# Search over biaxial strain in the (0001) plane for a target mean nearest-neighbour distance of Nb2TeSe2S (P3m1)

We search for the biaxial strain in the (0001) plane that brings the mean nearest-neighbour distance of Nb2TeSe2S (P3m1) to 2.5761 Å ± 0.0005 Å, using PBE+D3(BJ) in GPAW. Only -0.5, 0, +0.5 and +1 % can be used as settings for the runs.

Starting from +1 % gives 2.5856 Å. Because stretching a crystal usually moves its atoms apart, a value that is too high points to +0.5 % as the next setting. That run gives 2.5825 Å.

By a linear estimate, the target lies at about -0.53 %. The next run uses -0.5 %, the nearest available, and gives 2.5763 Å. This meets the target within the tolerance, which ends the search.